For LaAlO3 (cubic perovskite), we search for the share of La replaced by Y that gives a lattice parameter a of 3.701 Å, with a tolerance of 0.005 Å. The calculations use SevenNet-0+D3(BJ) in SevenNet 0.13.0. The available settings are 0, 25, 50, 75 and 100 %. Nothing in between can be computed.

Starting at 100 %, we obtain 3.691 Å.
The first run, at the outermost setting, gave a value that is too low. With that, the search can only move in one direction. Next comes 75 %, with a result of 3.715 Å.
The search ends without a match. The results for 75 % and 100 %, which sit next to each other, bracket the target of 3.701 Å, yet both miss it by more than the tolerance. 100 % is closer, at 3.691 Å, and a linear estimate puts the target at about 90 %.